# Effective hole mass among crystals of three elements

The target is an effective hole mass of 0.5 mₑ, within 0.1 mₑ. The candidates are 12 crystals of three elements. They are calculated one after the other with LDA in SIESTA. Structure relaxation was done separately, with PBEsol. Below are the candidates with their band gap, taken from earlier calculations.

| candidate | band gap (eV) |
|---|---|
| TiSi3O8 (Cmmm) | 1.60 |
| Sc3In5N8 (P-42m) | 1.32 |
| K3ZnCl5 (I4/mcm) | 4.10 |
| KLiSe2 (P6_3/mmc) | 0.63 |
| Zn3PbTe4 (P6_3mc) | 0.33 |
| Al2AsP (R3m) | 1.29 |
| Sc2AlN3 (R3) | 1.25 |
| Ga3In2N5 (R3m) | 0.33 |
| AlGa2P3 (P3m1) | 1.48 |
| Zn3HgTe4 (P6_3mc) | 0.74 |
| K3Ca2Cl7 (I4/mmm) | 4.54 |
| Si3GeO8 (P2/m) | 3.64 |

The choice is guided by earlier results. For crystals of three elements, a larger band gap mostly means a larger effective hole mass.

1. First comes KLiSe2. The calculated effective hole mass is 0.8 mₑ.
2. The result is above the target, so we pick a crystal with a smaller band gap. This is Zn3PbTe4, with 0.33 eV. It yields 0.5 mₑ.

This crystal is the one we were looking for. The search ends after two runs.